We want the strain along [110] under uniaxial stress at which the uniaxial stress of LiH (rock salt) reaches 2.7 GPa, within 0.3 GPa, and we find it with r2SCAN calculations in the unnamed code. Here the calculations cover -3, -1.5, +1.5 and +3 % and no other settings.

Our first try is at −3 %, and it comes out at −3.2 GPa.

Right now we are too low. Here the physics helps: more stretching needs more tensile stress. That points us to −1.5 %, which gives −1.5 GPa.

We're heading the right way and need to go further, so we run +1.5 % and get 1.4 GPa.

If we draw a straight line through the last two points, it reaches the target near +2.8 %. We run the closest available setting, +3 %, and get 2.7 GPa.

Close enough: the result sits within the tolerance, so the search ends here.